The question was at which biaxial strain in the (10-10) plane the strain normal to the plane of Si3Ge (P3m1) reaches −1.233 %, to within 0.100 %. I've tried to answer it with Tersoff calculations in LAMMPS. The set-up only allows runs at -2, -1, +1 and +2 %, so I can't check any intermediate values.

At +1 %, the starting point, the result was −0.615 %. Because a crystal that is stretched in a plane usually gets thinner across it, a value that is too high tells you which side of the range to search. I therefore went to +2 % and got −1.224 %. That falls within the tolerance, so no further runs were needed.